# Reaching a target volume per atom in Si6SnC7 (R3m) by varying the biaxial strain in the (0001) plane

Goal: a volume per atom of 11.47 Å³ for Si6SnC7 (R3m), within 0.03 Å³, by choosing the biaxial strain in the (0001) plane. Method: PET-OMat-S, run in UPET 0.3.1. Runs are available only at 0, +1, +2 and +3 %.

We begin at 0 %. The result is 11.27 Å³. So far the value is too low. We know that stretching a crystal usually gives it more volume. The search therefore moves to +1 %. The result is 11.47 Å³. The target was 11.47 Å³. This result lies within the tolerance, so we stop after two runs.